## Matching a set maximum zone-centre phonon frequency without LO shift among crystals that contain selenium

Target: a maximum zone-centre phonon frequency without LO shift of 222.44 cm⁻¹, within 10.00 cm⁻¹, among 13 crystals that contain selenium. Candidates are run one by one with r2SCAN in the unnamed code.

Known mean nearest-neighbour distance of the candidates, from earlier calculations, is listed below.

| candidate | mean nearest-neighbour distance (Å) |
|---|---|
| Hg3Se2S (P3m1) | 2.629 |
| Ge3Se4O2 (P1) | 2.040 |
| MgZn2Se3 (P3m1) | 2.470 |
| CdSe (wurtzite) | 2.656 |
| CdSnPb2Se4 (R3m) | 2.980 |
| AlSe (Pnnm) | 2.432 |
| MgWSe4 (P2/c) | 2.459 |
| Ca2CdSe2F2 (P-4m2) | 2.478 |
| In5CuSe8 (F-43m) | 2.596 |
| CdPbTeSe (R3m) | 2.985 |
| HfSnSe4 (Imma) | 2.689 |
| SrCuSeF (P4/nmm) | 2.494 |
| MgAu2SiSe3S (Cm) | 2.311 |

Guide for crystals that contain selenium, from earlier results: a larger mean nearest-neighbour distance mostly comes with a lower maximum zone-centre phonon frequency without LO shift.

First: Ge3Se4O2, with a maximum zone-centre phonon frequency without LO shift of 793.75 cm⁻¹.

Too high. Next comes CdPbTeSe, with a larger mean nearest-neighbour distance of 2.985 Å, giving 133.24 cm⁻¹.

Too low, so next is CdSnPb2Se4, with its smaller mean nearest-neighbour distance (2.980 Å). It comes out at 159.56 cm⁻¹.

That is too low, so a crystal with a smaller mean nearest-neighbour distance is next: HfSnSe4, at 2.689 Å. It gives 226.09 cm⁻¹.

This is the crystal the search was for, and no further candidate is checked.